Among 8 crystals that contain scandium, we looked for a minimum direct gap of 0.58 eV, within 0.07 eV. The minimum direct gap was computed with PBEsol in VASP for one candidate at a time. For each candidate, the mean nearest-neighbour distance is known from earlier calculations, as shown in the following table.

| candidate | structure | mean nearest-neighbour distance (Å) |
|---|---|---|
| Ca2ScSbO6 | P4/mmm | 2.0975 |
| Sc2Ga2SiO8 | C2/m | 1.8436 |
| ScSnSe2I | I-4m2 | 2.7374 |
| Sc3Al3Ga2N8 | Cmm2 | 1.9566 |
| ScAuSe2 | R-3m | 2.4624 |
| ScAl2InN4 | I-4 | 1.9579 |
| CaSc2ZrO6 | I-42m | 2.1108 |
| ScTaPb2O6 | Amm2 | 2.0445 |

Earlier results for crystals that contain scandium show that those with a larger mean nearest-neighbour distance mostly have a smaller minimum direct gap. We used this to guide the choice.

The first candidate is ScAl2InN4. Its minimum direct gap is 2.78 eV. To lower the result, we chose ScSnSe2I, whose mean nearest-neighbour distance is larger (2.7374 Å). This gives 0.54 eV. It is therefore the crystal we were looking for. The search took two runs.